The task is to find, among 10 crystals that contain bromine, a crystal whose density is 4.5 g/cm³. A deviation of 0.1 g/cm³ is allowed. The calculations use SevenNet-l3i5 in SevenNet, one crystal after another. The mean atomic mass is known in advance for each crystal. Here are the values.

```
candidate         mean atomic mass (u)
Cs2ZrI3Br3 (R3m)                108.61
KS3Br (R3m)                      43.04
Cs2TiI3Br3 (R3m)                103.79
K2WBr6 (Fm-3m)                   82.38
RbBrF6 (R-3)                     34.92
KBe2BBr2O3 (R32)                 30.64
RbFeBr4 (P4/mmm)                 76.82
Cs3LuBr6 (Fm-3m)                105.31
Ba2BrN (R-3m)                    92.14
Cs2HfI3Br3 (R3m)                118.30
```

What do earlier results tell us? For crystals that contain bromine, the density is mostly higher when the mean atomic mass is higher. We pick candidates with this in mind.

1. For Cs3LuBr6, the first candidate, we get 3.7 g/cm³.
2. This is too low. So we pick a crystal with a higher mean atomic mass: Cs2HfI3Br3, with 118.30 u. It gives 4.5 g/cm³.

This is the crystal sought. We found it after two runs.